This search uses MACE-MPA-0 in MACE 0.3.16 to calculate the formation energy of 14 crystals that contain germanium, one at a time, until one comes to -2.2263 eV/atom within 0.1000 eV/atom. From previous calculations, the mean nearest-neighbour distance of every candidate is known. The table lists them.

```
candidate	structure	mean nearest-neighbour distance (Å)
NiPt2Ge2	Amm2	2.50
MgZn2GeO4	Ima2	2.01
RuMoSi2Ge2	Amm2	2.58
SiGeO4	P6_3	1.65
Sc2Ge2Te5	Cm	2.84
Ni2Pd2SiGe3	Pm	2.39
Si7Ge	R3	2.35
TiGeSn2O8	R3m	1.81
Ge9Sn	Imm2	2.49
GePb4C3	Amm2	2.36
NiAuPd2Ge2	P-6m2	2.58
Mg2Ge2AsP3	C2	2.41
Mg4SiGeO8	I-4	1.79
Co2Ni2SiGe3	Pm	2.33
```

For crystals that contain germanium, earlier data suggest the mean nearest-neighbour distance and the formation energy mostly rise together: a larger mean nearest-neighbour distance usually means a higher formation energy. This steers the search.

The first candidate is Si7Ge, with a formation energy of 0.1463 eV/atom. That is too high, so a crystal with a smaller mean nearest-neighbour distance is next: Mg4SiGeO8, whose mean nearest-neighbour distance is 1.79 Å. It gives -2.6843 eV/atom. Using a linear estimate, a mean nearest-neighbour distance of about 1.88 Å should hit the target. The best match left is TiGeSn2O8, with 1.81 Å, and its result is -1.9109 eV/atom. The search ends without a match. Based on the results so far and the rule guiding the search, the wanted crystal should have a mean nearest-neighbour distance between 1.79 Å and 1.81 Å, but none of the untried candidates falls in that range. The closest result was TiGeSn2O8's, at -1.9109 eV/atom. This took three runs in total.